**Determination of the biaxial strain in the (100) plane at which Al2Ru (Fddd) attains a target strain normal to the plane**

Calculations with r2SCAN+SOC in the unnamed plane-wave code were used to find the biaxial strain in the (100) plane that brings the strain normal to the plane of Al2Ru (Fddd) to -0.26 % within 0.05 %. The computed settings are restricted to -1, -0.5, +0.5 and +1 %.

At +1 %, the first calculation yields -0.49 %.

It is known that a crystal that is stretched in a plane usually gets thinner across it. As the value so far is too low, the next run used +0.5 % and yielded -0.25 %.

This is within the tolerance, and the search ends after two runs.